The aim of this series is to determine at which biaxial strain in the (001) plane the density of NbIr2RuO8 (Cmm2) reaches 8.640 g/cm³, within 0.009 g/cm³. Calculations with SevenNet-l3i5 in SevenNet 0.13.0 are used to answer this. Calculations can be carried out only at the following settings: -1, -0.5, 0, +0.5 and +1 %.

The initial run was made at 0 % and produced 8.690 g/cm³. Because stretching a crystal usually lowers its density, a value that is too high indicates which side of the range to pursue. The run at +1 % was chosen on that basis and yields 8.604 g/cm³. On a straight-line estimate through the last two results, the target lies at about +0.58 %. The next run was therefore made at +0.5 %, the nearest possible setting, and gave 8.645 g/cm³. This value agrees with the target of 8.640 g/cm³ within the tolerance, and the search ends here.